The question is at which biaxial strain in the (001) plane the band gap of ZnSn3O4 (Pmm2) comes to 0.90 eV, within 0.03 eV. It is settled by LDA calculations run in GPAW. These calculations use structures previously relaxed with PBE+D3(BJ). The settings open to us are limited to 0, +1, +2 and +3 %.

At +1 % the result is 0.69 eV. Too low. With one point the direction is unknown, so the next run is at +2 %, giving 0.82 eV. By a straight line through the last two points, the target lies at about +2.6 %. The run at +3 %, the closest setting available, gives 0.95 eV. No available setting gives 0.90 eV within the tolerance. Between the neighbours +2 % and +3 % it would be reached at about +2.6 %, judging by a straight line through their results. Closest run: +3 %, 0.95 eV.